Among 16 bromine-doped crystals that contain selenium, one with a substitution energy of -0.28 eV (tolerance 0.07 eV) is wanted. Candidates are calculated singly with PBE+D3(BJ) in GPAW.

Previous calculations provide the distance to the site's neighbours of every candidate, as listed below.

| candidate | crystal structure | defect | mean distance to neighbours (Å) |
|---|---|---|---|
| WMoSe2S2 | P-6m2 | Br-doped, cell of 24 atoms | 2.6468 |
| Ga4Se3S | P3m1 | Br-doped, cell of 32 atoms | 2.6971 |
| Ga2SeS | P-6m2 | Br-doped, cell of 32 atoms | 2.6833 |
| Nb2SeS3 | P3m1 | Br-doped, cell of 24 atoms | 2.6683 |
| Ga2In2Se3S | P3m1 | Br-doped, cell of 32 atoms | 2.7846 |
| Hf4TeSe6S | Pm | Br-doped, cell of 24 atoms | 2.7882 |
| ZrSnSe3S | P3m1 | Br-doped, cell of 24 atoms | 2.8162 |
| HfSnSeS3 | P3m1 | Br-doped, cell of 24 atoms | 2.7773 |
| WSeS | P6_3mc | Br-doped, cell of 24 atoms | 2.6331 |
| NbWTe2Se2 | P3m1 | Br-doped, cell of 36 atoms | 2.6200 |
| HfSeS | P3m1 | Br-doped, cell of 27 atoms | 2.7862 |
| BiSbTe2Se | R3m | Br-doped, cell of 30 atoms | 3.0689 |
| HfTaTe2Se2 | Pm | Br-doped, cell of 24 atoms | 2.7823 |
| WMoSeS3 | Pm | Br-doped, cell of 24 atoms | 2.6296 |
| HfTeSe | P3m1 | Br-doped, cell of 27 atoms | 2.8002 |
| Ga2In2SeS3 | P3m1 | Br-doped, cell of 32 atoms | 2.7839 |

In earlier results for bromine-doped crystals that contain selenium, the substitution energy is mostly lower where the distance to the site's neighbours is larger. The search relies on this within these crystals. Starting with Br-doped Ga2SeS, we obtain a substitution energy of 0.81 eV. The result is above the target. We move to a larger distance to the site's neighbours and try Br-doped ZrSnSe3S (2.8162 Å), which gives 0.06 eV. Since the value is too high, we choose Br-doped BiSbTe2Se, whose distance to the site's neighbours is larger at 3.0689 Å. The result is -0.28 eV. This crystal matches the target of -0.28 eV, and the search ends after three runs.